# A crystal with the target transverse speed of sound among crystals that contain selenium

To find which of 11 crystals that contain selenium has a transverse speed of sound of 2.50 km/s within 0.05 km/s, I calculated the candidates one by one with SevenNet-l3i5 in SevenNet. The mean atomic mass of each candidate is already known and is listed in the following table.

| candidate | structure | mean atomic mass (u) |
|---|---|---|
| Au3AsSe3 | R3c | 128.96 |
| ZnCd5Se3S3 | P3m1 | 80.04 |
| Ba2CoNiSe4 | P4mm | 88.52 |
| La4Se3SO4 | Cm | 74.05 |
| TeSeO6 | R-3 | 37.82 |
| Ge3SnTe2Se2 | Pm | 93.72 |
| SnPb4Se5 | I4/mmm | 134.24 |
| Zn4SeS3 | P3m1 | 54.58 |
| Sn4TeSe3 | Cmmm | 104.92 |
| La4Se3SO2 | Pmc2_1 | 85.66 |
| LiInSeS | I2_12_12_1 | 58.20 |

I picked the next candidate using a trend seen in earlier results for crystals that contain selenium, where those with a higher mean atomic mass mostly have a lower transverse speed of sound. The transverse speed of sound of SnPb4Se5, the first candidate, is 1.69 km/s. Since the result falls short of the target, the next candidate has a lower mean atomic mass. I took Ge3SnTe2Se2 (93.72 u) and obtained 1.27 km/s. Contrary to expectation, Ge3SnTe2Se2 ends up further from the target, a reminder that the mean atomic mass is not all that counts. I continued from this point. Since the result falls short of the target, the next candidate has a lower mean atomic mass. I took Zn4SeS3 (54.58 u) and obtained 2.50 km/s. With this result, the crystal meets the target value 2.50 km/s, and no further candidates were needed.